We want to find the pressure at which Nb2SiC (Pmmn) has a lattice parameter b of 4.6829 Å, give or take 0.0050 Å. To find it, we run PBE in GPAW. Runs exist for 0, 3, 6 and 12 GPa. Those are the only settings we can pick from.

At 0 GPa, the first calculation comes out at 4.7797 Å. The value so far is too high. We know that pressure usually shortens the lattice parameters, so the next setting should lie on the side that corrects this. That points to 3 GPa, which gives 4.7538 Å. A straight line through the last two results hits the target at roughly 11.2 GPa. The nearest setting to that is 12 GPa, which gives 4.6853 Å. That meets the target: at 12 GPa we get 4.6853 Å, after three runs in total.

Putting it all together, this table shows each run in the sequence we did them.

```
pressure (GPa),b (Å)
0,4.7797
3,4.7538
12,4.6853
```